Goal: pick, from 12 crystals that contain sulfur, a crystal with a minimum direct gap of 0.8 eV within 0.1 eV. The minimum direct gap comes from PW91 runs in GPAW 26.7.0, one candidate at a time. These calculations use structures previously relaxed with LDA.

We have the mean atomic mass for all candidates in advance, as listed here.

```
candidate         mean atomic mass (u)
NaAu3S2 (Fd-3m)                 113.00
CdPbS2 (P3m1)                    95.93
NaAg3S2 (Fd-3m)                  68.45
FeAsS (P2_1/c)                   54.28
Mg3Cd4HgS8 (Pm)                  61.23
NaTaSO2 (P4/mmm)                 53.60
ZnCdHgS3 (Imm2)                  79.09
Li2In2Se3S (C2)                  64.06
K3NaS2 (Fd-3m)                   34.07
NaLi3S2 (Fd-3m)                  17.99
In2Au2Se3S (C2)                 111.57
Mg2SeS (R3m)                     39.91
```

For crystals that contain sulfur, earlier results link a higher mean atomic mass to a smaller minimum direct gap in most cases, and the search follows this trend. Starting with CdPbS2, we obtain 1.8 eV. That is too high, so the next candidate has a higher mean atomic mass: NaAu3S2, at 113.00 u. It gives 0.3 eV. The straight line through the two latest results hits the target near a mean atomic mass of 107.31 u. In2Au2Se3S, at 111.57 u, is the nearest remaining choice and returns 0.8 eV. This crystal satisfies the target of 0.8 eV within the tolerance, and the search closes after three runs.